Tuning the lattice parameter a of Ti3Bi4O12 (C2/m) by pressure

Looking for the pressure that gives Ti3Bi4O12 (C2/m) a lattice parameter a of 5.423 Å (within 0.008 Å). Using PBE in VASP. We can compute at 0, 4, 8 and 12 GPa and at no other settings.

Run 1, at 0 GPa, gives 5.548 Å. 4 GPa is next, because pressure usually shortens the lattice parameters and the value so far is too high. It gives 5.471 Å. By a straight line through the last two points, the target lies at about 6.5 GPa. The run at 8 GPa, the closest setting available, gives 5.423 Å. This is within the tolerance of the target. The search ends.